The question is at which biaxial strain in the (0001) plane the minimum direct gap of ScGa2InO6 (P3m1) reaches 4.844 eV, within 0.010 eV. I answered it with r2SCAN0 calculations in VASP 6.6.1. Before these calculations, the structures had been relaxed with PBEsol, which is another method. The calculations can only be done at -0.5, 0, +0.5 and +1 %. Any answer has to come from that set.

I started at 0 % and got 4.770 eV. Too low. With only one point it isn't clear which way to move, so I tried +0.5 % next and got 4.701 eV. The linear estimate from the last two runs is about -0.54 %. I used the nearest available setting, -0.5 %, and got 4.839 eV. Good enough, as it's inside the tolerance, and the search ends there.